# Pressure as a control on the lattice parameter b of Ti2AlCu (Pmmm)

This section traces a search for the pressure at which the lattice parameter b of Ti2AlCu (Pmmm) equals 3.7836 Å, within 0.0060 Å, based on PET-MAD-S 1.6 calculations performed in UPET 0.3.1. No settings other than 0, 4, 8, 12 and 16 GPa were considered in the runs.

The first run, at 0 GPa, gives 3.8725 Å. The current value is too high, and the physics offers a clear guide here: pressure usually shortens the lattice parameters. Following this, the search turns to 8 GPa, where the value is 3.8140 Å. From a linear estimate based on the last two runs, the target should lie near 12.2 GPa. A run at the nearest available setting, 12 GPa, gives 3.7866 Å. This meets the target of 3.7836 Å within the tolerance, which concludes the search after three runs.